We look for the biaxial strain in the (001) plane that brings the in-plane stress of TaNb5Al4Mo6 (C2) to 5.09 GPa, with a tolerance of 1.00 GPa. The calculations use r2SCAN as implemented in VASP. We can run calculations at -2.4, -1.2, +1.2 and +2.4 %, and at no other settings.

The first run, at -2.4 %, gives -11.33 GPa.

It is well established that more stretching needs more tensile stress. With the current value too low, the sensible next choice is +1.2 %, and it yields 4.74 GPa. This meets the tolerance, and the search ends here, having taken two runs in total.